For NbMnFe4 (P-6m2), we seek the biaxial strain in the (0001) plane at which the maximum atomic spin moment equals 3.33 μB within 0.01 μB, using PBE calculations in VASP 6.6.1. For reference, the available settings are 0, +1, +2 and +3 %, and no others.

Starting at 0 %, the calculation gives 3.30 μB. Since the first run already used the outermost setting and fell short, only one side of the range is left to try. With +2 %, the value comes out at 3.36 μB. From the last two runs, a linear estimate gives roughly +1.0 %. The next run is at +1 %, the nearest available setting, with a result of 3.33 μB. This lies within the tolerance, so the search ends after three runs.